The question here is which of 10 crystals of space group Pm-3m has a Grüneisen parameter of 1.12, within 0.03, where the Grüneisen parameter is calculated with PBEsol in VASP 6.6.1 one candidate at a time.

For each candidate, the formation energy is known from earlier work, and the table below summarises it.

```
candidate,formation energy (eV/atom)
ZrNb3C4,-0.7131
TiNb3H8,-0.4108
HfTi3N4,-1.9307
SrPb3F8,-2.7642
Ta3NbC4,-0.6654
Lu3InN,-1.0826
La3PbTe4,-1.2601
CaPb3F8,-2.7515
Ti3TaC4,-0.9120
LaSc3As4,-1.3055
```

To pick candidates, we rely on what earlier results for crystals of space group Pm-3m show: those with a higher formation energy mostly have a smaller Grüneisen parameter.

The search begins with LaSc3As4, at 1.61.

The target lies below this value. The next crystal should have a higher formation energy, and TiNb3H8, at -0.4108 eV/atom, is chosen. Its result is 1.14.

That matches the target of 1.12 closely enough, and this crystal is the one the search was after.